Calculations with PBEsol in VASP serve to establish the share of As replaced by Sb at which AlGa3In2As6 (Cm) attains a lattice parameter a of 21.62 Å, within 0.10 Å. The available runs are restricted to the settings 0, 33.3, 50, 83.3 and 100 %.

Starting at 83.3 %, the calculation returns 22.61 Å. As the value is too high and its dependence on the setting is not yet known, the next run is placed at 50 %. It gives 22.06 Å. Drawing a straight line through the two most recent results gives about 23 % for the target. The run at 33.3 %, the nearest available setting, gives 21.85 Å. The last two results, joined by a straight line, reach the target at roughly 15 %. At 0 %, the nearest available setting, the result is 21.26 Å. The results for 0 % and 33.3 % enclose the target of 21.62 Å, but both miss it by more than the tolerance, and no other setting lies between them. The best available result is 21.85 Å, for 33.3 %. A linear estimate puts the target at about 20 %.